The task was to determine the biaxial strain in the (0001) plane that brings the maximum atomic spin moment of YFeO3 (P6_3/mmc) to 3.717 μB within 0.005 μB. I used PBEsol in SIESTA for this. The structures were not relaxed in these calculations but had been relaxed with r2SCAN before. The calculations can only be carried out at 0, +1.5, +3 and +4.5 %, so the answer is limited to these settings.

The calculation at 0 %, the first of the series, gave 3.782 μB. With the extreme setting of the first run giving too high a result, every remaining candidate lay on a single side of it. Of these, +3 % was tried next, and the calculation returned 3.716 μB. With this result the target is met within the tolerance, after two runs. Between the runs, exactly 3.717 μB would lie at about +2.95 %, by interpolation.